At what biaxial strain in the (100) plane does the volume per atom of In2Si2O7 (C2/m) reach 12.185 Å³, within 0.040 Å³? Calculations with PET-OMat-S in UPET answer this. The choice of setting is limited to -3, -1.5, 0, +1.5 and +3 %.

The first setting tried is 0 %. It yields 12.419 Å³. Current value: too high. Because stretching a crystal usually gives it more volume, we move to -1.5 %. Result: 12.209 Å³. Close enough to the target of 12.185 Å³. The search ends after two runs.